The biaxial strain in the (001) plane at which Pb4TeSeS2 (P2/m) reaches the target volume per atom

This search looks for the biaxial strain in the (001) plane at which the volume per atom of Pb4TeSeS2 (P2/m) equals 29.94 Å³, with a tolerance of 0.02 Å³. The calculations are done with optB88-vdW in SIESTA 5.4.2. Results can be obtained at -1.5, -1, -0.5 and 0 %, but not at intermediate settings.

The search begins at -1.5 %, which gives 29.65 Å³. The value so far is too low. Since stretching a crystal usually gives it more volume, the next setting is -1 %. It gives 29.80 Å³. The last two runs, joined by a straight line, meet the target near -0.53 %. Of the available settings, -0.5 % is closest. It gives 29.94 Å³. This is within the tolerance, and the search ends.